This search looks for the share of In replaced by Al that gives GaInAs2 (R3m) a band gap of 0.6 eV, within 0.1 eV. All runs use r2SCAN+D3(BJ) in GPAW. We relaxed the structures with PBEsol first and then ran the calculations on them. Only a fixed set of settings is available for runs, namely 0, 33.3, 66.7 and 100 %.

At 66.7 %, the first calculation gives 1.0 eV. That is too high, and from one run we cannot tell which way to go, so the second run is at 33.3 %. It gives 0.6 eV. This falls inside the tolerance, so the search is finished.